Locating the biaxial strain in the (100) plane at which BaSrZrNbO6 (P4mm) reaches a target strain normal to the plane

The question here is at which biaxial strain in the (100) plane the strain normal to the plane of BaSrZrNbO6 (P4mm) reaches 0.6 %, within 0.1 %. We answer it with PET-OMAD-S calculations in UPET 0.3.1. For this question the available settings are -2.4, -1.2, +1.2 and +2.4 %. Intermediate values cannot be run.

We start at +2.4 % and obtain -1.2 %. The result so far is too low, and a crystal that is stretched in a plane usually gets thinner across it. On that basis the search continues with -1.2 %, which returns 0.6 %. This meets the target of 0.6 % within the tolerance, so no further runs are needed.